Finding a wanted elastic constant C44 among crystals of space group P3m1 that contain nitrogen

I sought, among 14 crystals of space group P3m1 that contain nitrogen, a crystal with an elastic constant C44 of 92.32 GPa within 7.00 GPa. The elastic constant C44 was computed with PET-OMAD-S in UPET 0.3.1, one candidate at a time. The table below gives the formation energy for each candidate, as obtained in earlier calculations.

\begin{tabular}{lr}
\hline
candidate & formation energy (eV/atom) \\
\hline
AlB2N3 & -1.084 \\
AlW2N3 & -0.590 \\
AlIn3N4 & -0.303 \\
GaInSbN & 0.103 \\
ScAl2In3N6 & -0.704 \\
Al3GaIn4N8 & -0.543 \\
HfTaVN3 & -1.382 \\
AlGa3In2N6 & -0.483 \\
ScInAsN & -0.622 \\
TiNb2CN2 & -1.216 \\
ScAl2InN4 & -1.097 \\
TaW2Mo3N6 & -0.364 \\
ZrHfTi2Nb2N6 & -1.686 \\
Zr2HfCN2 & -1.681 \\
\hline
\end{tabular}

For crystals of space group P3m1 that contain nitrogen, previous results indicate that the elastic constant C44 is mostly lower when the formation energy is higher. This tells me which candidate to take next.

A first calculation, for ScInAsN, gives 6.84 GPa.

As the value is too low, I went on to TiNb2CN2, whose formation energy of -1.216 eV/atom is lower. The calculation gives 171.56 GPa.

The straight line through the previous two points meets the target at a formation energy near -0.930 eV/atom. I chose AlB2N3, at -1.084 eV/atom, as the nearest remaining candidate and found 156.82 GPa.

As the value is too high, I went on to ScAl2In3N6, whose formation energy of -0.704 eV/atom is higher. The calculation gives 51.05 GPa.

In all, I made four runs in this search. On the evidence of those runs and of the rule by which candidates were chosen, the crystal I was seeking should have a formation energy between -1.084 eV/atom and -0.704 eV/atom, but no candidate left untried lies in that interval. The closest value among my results was 51.05 GPa, obtained for ScAl2In3N6.